Finding the share of Al replaced by Ga that gives AlSb (zinc blende) a target volume per atom

At which share of Al replaced by Ga does the volume per atom of AlSb (zinc blende) reach 28.59 Å³, within 0.03 Å³? We answer this with PET-MAD-S 1.6+D3(BJ) calculations in UPET. We can only run the calculation at the following settings: 0, 25, 50, 75 and 100 %.

The starting run at 25 % comes out at 28.94 Å³. The value is above the target, but one run does not show the direction. So we try 75 %, which gives 28.60 Å³. This matches the target of 28.59 Å³ within the tolerance, so the search stops after two runs.